The goal is a density of states near the Fermi level of 0.97 states/eV per atom, within 0.01 states/eV per atom, for TaCr2 (P6_3/mmc). The setting to adjust is the share of Ta replaced by Nb, and each run uses PBEsol in the unnamed code. Keep in mind that calculations are possible at 0, 25, 50, 75 and 100 % only.

Starting at 75 %, the result is 1.04 states/eV per atom. The value is too high. One run alone does not tell the direction, so we try 100 % next and get 1.07 states/eV per atom. A straight line through the last two runs reaches the target at about 17 %. The nearest available setting is 25 %, which gives 0.98 states/eV per atom. Since this is within the tolerance, no further runs are needed. In total the search took three runs.